The question addressed was which of 13 sheets that contain tungsten would have an ionisation energy of 5.80 eV with a tolerance of 0.04 eV. Calculations with LDA in GPAW 26.7.0 were performed on one candidate at a time.

Earlier calculations had already provided the mean nearest-neighbour distance for each candidate, as shown below.

| candidate | form | mean nearest-neighbour distance (Å) |
|---|---|---|
| Cu2WS4 | single layer | 2.2330 |
| WMoSe3S | single layer | 2.4365 |
| W3MoTe8 | single layer | 2.6848 |
| WO2 | single layer | 2.0143 |
| WMo3Se2S6 | single layer | 2.3941 |
| WMo3Te8 | single layer | 2.6817 |
| WMoSeS3 | single layer | 2.3959 |
| WS2 | turned 180°, S over S | 2.3836 |
| W2SeS3 | single layer | 2.4003 |
| WMoTe4 | single layer | 2.6827 |
| WSe2 | turned 180°, Se over W | 2.5066 |
| WTe2 | single layer | 2.6882 |
| WSeS | 4 layers | 2.4274 |

Earlier results for sheets that contain tungsten showed that those with a larger mean nearest-neighbour distance mostly had a lower ionisation energy, and this guided the choice of candidates.

The first calculation, for WSeS, yielded 4.67 eV. As the value fell short of the target, the next candidate was WO2, whose mean nearest-neighbour distance was smaller at 2.0143 Å. The result was 6.54 eV. A straight line through the last two results put the target at a mean nearest-neighbour distance of about 2.1778 Å. Of the candidates left, Cu2WS4 came nearest, at 2.2330 Å, and it gave 5.88 eV. Being too high, the result led to the choice of WS2, a crystal with a larger mean nearest-neighbour distance of 2.3836 Å, which yielded 5.79 eV. This crystal satisfied the requirement of 5.80 eV, and the search closed after four runs.